We want the strain along the line at right angles to a shortest lattice vector under uniaxial stress that brings the mean nearest-neighbour distance of In4TeSeS2 (single layer) to 2.580 Å. A deviation of up to 0.001 Å is accepted. The runs use r2SCAN, in VASP 6.6.1. The available settings are -2, -1, 0, +1 and +2 %. No others can be run.

At -1 %, the starting point, the value is 2.585 Å. The result so far is too high. Physics gives a guide here: stretching a crystal usually moves its atoms apart. Following it, we choose -2 % and obtain 2.581 Å. The result falls within the tolerance. No further runs are needed.